Calculations with PBEsol in VASP 6.6.1 were used to find the share of Si replaced by In at which the distance to the site's neighbours of PdPtIr2Si4 (Pm) came to 2.554 Å, to within 0.008 Å. Runs were available for 0, 6.25, 12.5 and 25 %, and only for these.

Starting at 25 %, the calculation returned 2.724 Å. The first run used a setting at one end of the range and gave a value that was too high. The search therefore moved to the only side left and tried 6.25 %, which gave 2.698 Å. The direction was right but the target was not yet reached, so a run at 0 % followed, giving 2.559 Å. Since this met the target within the tolerance, the search was complete after three runs.